At which biaxial strain in the (0001) plane does the density of LiTa2AgO6 (R32) come to 8.073 g/cm³, within 0.020 g/cm³? This is determined from PBEsol calculations carried out in VASP 6.6.1. The available runs are restricted to -1.5, 0, +1.5 and +3 %, and no intermediate settings can be computed.

The initial run is made at 0 % and yields 8.350 g/cm³. The current value is too high. It is known that stretching a crystal usually lowers its density. The search therefore moves to +3 %, which yields 8.078 g/cm³. Since this is within the tolerance, the search terminates here, having required two runs.